### Searching for a wanted Debye temperature across crystals of space group P-4m2 that contain carbon

We have 13 crystals of space group P-4m2 that contain carbon, and we want to find one with a Debye temperature of 790.58 K, within 10.00 K. The Debye temperature is calculated with PBEsol in VASP 6.6.1, one candidate at a time.

Earlier calculations give us the mean nearest-neighbour distance of every candidate. These values are collected in the following table.

| candidate | mean nearest-neighbour distance (Å) |
|---|---|
| Ge3C | 2.159 |
| GePbC2 | 2.074 |
| HfTaC2 | 2.096 |
| GeSn2C | 2.351 |
| Al2TeC | 2.180 |
| TiSi3C4 | 1.907 |
| TiVC2 | 1.956 |
| Si7C | 2.211 |
| TaNbC2 | 2.076 |
| SiSnC2 | 1.982 |
| HfSiC2 | 1.990 |
| MgScInC2 | 2.284 |
| SiGe2C | 2.141 |

Let us use what is already known about crystals of space group P-4m2 that contain carbon. For these crystals, earlier results show that a larger mean nearest-neighbour distance mostly comes with a lower Debye temperature, and this helps us decide which candidate to try. We start with SiSnC2, whose Debye temperature comes out as 661.74 K. Too low, so next comes TiSi3C4 with a smaller mean nearest-neighbour distance of 1.907 Å, giving 788.75 K. That is within the tolerance, which means we have found the crystal we wanted.